## Finding the share of Sn replaced by Ge that gives Sn3N4 (P6_3/m) a chosen density

The goal here is to find the share of Sn replaced by Ge at which Sn3N4 (P6_3/m) has a density of 5.64 g/cm³, within 0.02 g/cm³. We answer this with SevenNet-l3i5, using SevenNet 0.13.0. The set of allowed settings is limited to 0, 16.7, 66.7, 83.3 and 100 %.

At 16.7 %, the first run gives a value of 5.59 g/cm³. We are below the target, but one run cannot tell us the direction. A second run at 66.7 % gives 5.35 g/cm³. Following a straight line through the last two points, the target should lie near 6 %. So the next run is at 0 %, the closest setting, and gives 5.63 g/cm³. With this result close enough to 5.64 g/cm³, the search ends after three runs.